### Finding the biaxial strain in the (0001) plane at which ZnCdSeS (P3m1) reaches a target band gap

Which biaxial strain in the (0001) plane gives ZnCdSeS (P3m1) a band gap of 2.08 eV? We accept results within 0.01 eV. The calculations use VASP 6.6.1 with mBJ. The structures used here come from an earlier relaxation with PBE. The available settings are -1, 0, +1 and +2 %. Runs at any other setting are not possible.

We begin with 0 % and obtain 2.03 eV. Too low. With only one point, the direction is unclear. A run at -1 % gives 1.98 eV. The linear estimate from the last two runs is about +1.0 %. The closest setting we can use is +1 %. There the result is 2.08 eV. This is close enough to 2.08 eV. The search ends after three runs.